**Target formation energy search in crystals that contain magnesium**

Using UPET with PET-MAD-S 1.6, candidates from 10 crystals that contain magnesium are calculated one by one until one has a formation energy of −0.2398 eV/atom within 0.0500 eV/atom. Listed below is the mean nearest-neighbour distance for each candidate, taken from earlier calculations.

| candidate | structure | mean nearest-neighbour distance (Å) |
|---|---|---|
| MgZnCd4S6 | P3m1 | 2.47 |
| Mg3Hg | P6_3/mmc | 3.02 |
| MgSiSb2 | Pna2_1 | 2.63 |
| MgGaCd | I-4m2 | 2.84 |
| MgBeSe2 | R-3m | 2.56 |
| Mg2AlPd | F-43m | 2.78 |
| MgCdSi2As4 | I-4 | 2.43 |
| Rb4SrMgZn2F12 | I4/mmm | 2.20 |
| Y2MgAg2Sn | P3m1 | 2.89 |
| MgTi | R-3m | 2.92 |

Guiding the choice is a trend from earlier results for crystals that contain magnesium: those with a larger mean nearest-neighbour distance mostly have a higher formation energy.

First up: MgZnCd4S6, with a formation energy of −0.9887 eV/atom. With the value too low, MgSiSb2 is tried next for its larger mean nearest-neighbour distance of 2.63 Å. Result: −0.1030 eV/atom. From the last two results, a straight line points to a mean nearest-neighbour distance near 2.61 Å. Running MgBeSe2, at 2.56 Å, gives −0.8507 eV/atom. Search closed without a match. Based on the results so far and the rule guiding the search, the wanted crystal should have a mean nearest-neighbour distance between 2.56 Å and 2.63 Å, but no untried candidate falls in that range. The closest result was that of MgSiSb2, at −0.1030 eV/atom.